Using rVV10 in the unnamed plane-wave code, we went through 12 crystals that contain mercury one candidate at a time, looking for one with a maximum zone-centre phonon frequency without LO shift of 3123.8 cm⁻¹, within 20.0 cm⁻¹. We start from the volume per atom values of the candidates, which earlier calculations have already provided.

| candidate | volume per atom (Å³) |
|---|---|
| HgO (C2/c) | 17.1 |
| HgH4C3NF2 (P-1) | 10.1 |
| HgO (Pnma) | 17.1 |
| HgSe (P3_221) | 27.6 |
| BeHgS2 (P-6m2) | 20.2 |
| HgGe2Br6 (P-3m1) | 30.1 |
| HgSnS2 (Pm) | 23.6 |
| CdHgS2 (P-6m2) | 28.9 |
| HgPbS2 (P3m1) | 31.2 |
| CdHg3O4 (Pm) | 16.2 |
| MgZn2Hg3O6 (P3m1) | 15.0 |
| Hg2SeS (R-3m) | 23.5 |

For crystals that contain mercury, earlier results indicate that the maximum zone-centre phonon frequency without LO shift is mostly lower where the volume per atom is larger. We rely on this when choosing candidates.

For BeHgS2, the first candidate, we obtain 707.8 cm⁻¹.

Being below the target, this calls for a candidate with a smaller volume per atom. HgH4C3NF2, at 10.1 Å³, gives 3131.5 cm⁻¹.

This is within the tolerance of the target value, so this crystal is the one we were looking for, found after two runs.